From 11 films that contain aluminium, find one with an electron affinity of 4.14 eV, to within 0.07 eV. Candidates are calculated singly with WC in SIESTA 5.4.2. The crystal structures were relaxed beforehand with another method, PBE. The band gap of each candidate is known from earlier calculations:

<table>
<tr><th>candidate</th><th>crystal structure</th><th>film</th><th>band gap (eV)</th></tr>
<tr><td>AlGaO3(0001)</td><td>R-3</td><td>4.5 Å</td><td>2.820</td></tr>
<tr><td>LaAlO3(100)</td><td>I4/mcm</td><td>10.8 Å</td><td>3.684</td></tr>
<tr><td>Al2In3As2P3(11-20)</td><td>R3m</td><td>4.1 Å</td><td>1.931</td></tr>
<tr><td>AlInBAs3(11-20)</td><td>P3m1</td><td>3.9 Å</td><td>1.462</td></tr>
<tr><td>AlGaInP3(010)</td><td>Cm</td><td>8.0 Å</td><td>1.372</td></tr>
<tr><td>BaAl2Si2(010)</td><td>Pnma</td><td>8.5 Å</td><td>0.423</td></tr>
<tr><td>YAlO3(11-20)</td><td>R-3c</td><td>5.3 Å</td><td>4.096</td></tr>
<tr><td>Al2Ga3P5(11-20)</td><td>R3m</td><td>7.8 Å</td><td>1.248</td></tr>
<tr><td>Al2Ga2AsP3(010)</td><td>Cm</td><td>5.9 Å</td><td>1.062</td></tr>
<tr><td>YSc3Al2In3N9(010)</td><td>–</td><td>7 Å, Al at the surface</td><td>0.753</td></tr>
<tr><td>AlCuH4(100)</td><td>Cmmm</td><td>5.9 Å</td><td>0.643</td></tr>
</table>

Since earlier results for films that contain aluminium mostly pair a larger band gap with a smaller electron affinity, this trend directs the search.

The first candidate is AlGaO3(0001), with an electron affinity of 3.19 eV. To bring the value up, Al2Ga3P5(11-20) is taken next, since its band gap is smaller (1.248 eV). The result is 4.13 eV. Since this result meets the target within the tolerance, this crystal is the answer.